We want the pressure that brings the density of TaNb2N3 (C2/m) to 10.47 g/cm³, to within 0.02 g/cm³. Calculations with r2SCAN in VASP 6.6.1 are used to find it. The available settings are 0, 5, 10 and 15 GPa. Calculations at any other setting cannot be requested.

At 5 GPa, the first calculation gives 10.64 g/cm³. The next run uses 0 GPa. It was chosen because the value so far is too high and because pressure raises the density. The result is 10.47 g/cm³. That is close enough to 10.47 g/cm³ to fall within the tolerance, and the search stops after two runs.